## Identification among films with (11-20) faces of a crystal with a given ionisation energy

From a set of 8 films with (11-20) faces, a crystal with an ionisation energy of 5.4 eV (tolerance 0.1 eV) is sought. The calculations are carried out with r2SCAN in VASP 6.6.1, for one candidate at a time. The band gap of each candidate is known from earlier calculations and is listed below.

<table>
<tr><th>candidate</th><th>crystal structure</th><th>film</th><th>band gap (eV)</th></tr>
<tr><td>SnPbTeSe(11-20)</td><td>R3m</td><td>4.4 Å</td><td>1.36</td></tr>
<tr><td>Al4SbAs2P(11-20)</td><td>P3m1</td><td>10.2 Å</td><td>1.40</td></tr>
<tr><td>NaS(11-20)</td><td>P6_3/mmc</td><td>4.5 Å</td><td>2.20</td></tr>
<tr><td>K4HgP2(11-20)</td><td>R-3m</td><td>8.4 Å</td><td>0.64</td></tr>
<tr><td>AlGa3InP5(11-20)</td><td>R3m</td><td>5.9 Å</td><td>0.80</td></tr>
<tr><td>KBrO3(11-20)</td><td>R3m</td><td>17.8 Å</td><td>4.35</td></tr>
<tr><td>Al2O3(11-20)</td><td>R3m</td><td>6.0 Å</td><td>4.83</td></tr>
<tr><td>ZnCd4Te5(11-20)</td><td>R3m</td><td>4.5 Å</td><td>2.44</td></tr>
</table>

Earlier results for films with (11-20) faces show that those with a larger band gap mostly have a higher ionisation energy. This trend guides the choice of the next candidate. The search begins with NaS(11-20), for which the calculated ionisation energy is 4.0 eV. Too low. The search turns to KBrO3(11-20), whose band gap of 4.35 eV is larger, and finds 6.6 eV. That is too high, so the next candidate has a smaller band gap: ZnCd4Te5(11-20), at 2.44 eV. It gives 5.6 eV. After three runs, the search is closed without a result. The rule used to select candidates, taken together with the values already computed, places the required band gap between 2.20 eV and 2.44 eV. No untried candidate lies in this range. Of the crystals examined, ZnCd4Te5(11-20) came nearest, with 5.6 eV.